GaBAs2 (R3m): the pressure required for a specified mean nearest-neighbour distance

Calculations with PBE in GPAW 26.7.0 were used to establish the pressure at which GaBAs2 (R3m) attained a mean nearest-neighbour distance of 2.1612 Å, with a tolerance of 0.0030 Å. The grid of settings comprised 0, 3, 6 and 12 GPa only.

The initial setting was 0 GPa, giving 2.1986 Å. The run so far had given a value that was too high. The next setting, 6 GPa, was taken on the side indicated because pressure usually brings the atoms closer together. It yielded 2.1598 Å. The result met the target of 2.1612 Å within the tolerance, so no further runs were made. An interpolation of the results indicated that exactly 2.1612 Å would be obtained at roughly 5.78 GPa.